Crystals of space group I4/mmm screened for a target elastic constant C33

The question is this. Which of 12 crystals of space group I4/mmm has an elastic constant C33 of 140.02 GPa, within 20.00 GPa? The elastic constant C33 is calculated for one candidate at a time, with PET-OMat-S in UPET. We begin with known results. Earlier calculations provide the mean nearest-neighbour distance of each candidate, as listed below.

| candidate | mean nearest-neighbour distance (Å) |
|---|---|
| Mn2CoNi12Pd | 2.49 |
| VNi2 | 2.47 |
| Hf2TiVN4 | 2.19 |
| CeGa2Co2 | 2.53 |
| Co2Ni3Si10 | 2.32 |
| ScPd7As2 | 2.60 |
| Al4In | 2.88 |
| AlCu3Pt4 | 2.64 |
| Hf2Nb2VN5 | 2.15 |
| Cu2PbS2 | 2.55 |
| Ti3NbN4 | 2.13 |
| SrVP2 | 2.65 |

The choice is guided by a trend. For crystals of space group I4/mmm, those with a larger mean nearest-neighbour distance mostly show a lower elastic constant C33.

The starting candidate is ScPd7As2. The value obtained is 171.75 GPa.

This is too high. The next candidate should have a larger mean nearest-neighbour distance. We take AlCu3Pt4, with a mean nearest-neighbour distance of 2.64 Å. It gives 207.80 GPa.

The result for AlCu3Pt4 moved away from the target, against the rule of thumb. The mean nearest-neighbour distance is not all that counts. The search continues. Since the result is too high, we look for a larger mean nearest-neighbour distance. SrVP2 has 2.65 Å. Its result is 136.60 GPa.

The result matches the target of 140.02 GPa. This crystal is the one sought.